I searched for the pressure at which the calculated lattice parameter a of ReMoTe4 (P-6m2) equals 3.607 Å within 0.005 Å. All runs used rVV10 in VASP 6.6.1. I could run the calculations only at the following settings: 0, 1, 2, 3 and 4 GPa.

The first run, at 0 GPa, gave 3.672 Å. The last result was too high, and because pressure usually shortens the lattice parameters, the following run used 2 GPa. It returned 3.625 Å. The last two runs, joined by a straight line, point to about 2.8 GPa. I therefore calculated at 3 GPa and obtained 3.604 Å. This is within the tolerance, so the search ended there after three runs.